**Search over strain along [0001] under uniaxial stress for a prescribed minimum direct gap of ScGeSb3S7 (P3m1)**

This search determines the strain along [0001] under uniaxial stress that brings the minimum direct gap of ScGeSb3S7 (P3m1) to 0.634 eV, within 0.008 eV. Calculations use rVV10 and are performed in the unnamed code. Runs are available only at the following settings: -3, -2, -1 and 0 %.

Run 1, at 0 %: 0.693 eV. The initial run, at the outermost available setting, gave a value that is too high. One side of the range is left. -2 % is tried next and yields 0.583 eV.

The last two results, joined by a straight line, put the target near -1.1 %. The run is made at -1 %, the closest available setting, and gives 0.639 eV. This meets the target within the tolerance, which concludes the search.